This part of the report searches for the share of S replaced by Se that gives Na2S (antifluorite) a refractive index of 1.91, within 0.01, based on calculations with PBEsol in VASP. Only the settings 0, 25, 50, 75 and 100 % were available for the runs.

I started with a run at 0 %, which gives 1.88.

A value below the target was obtained in the first run, which used a setting at one end of the range. The search is therefore continued on the one remaining side, with 25 %. The result is 1.91. This value is sufficiently close to the target, and so no further runs were needed.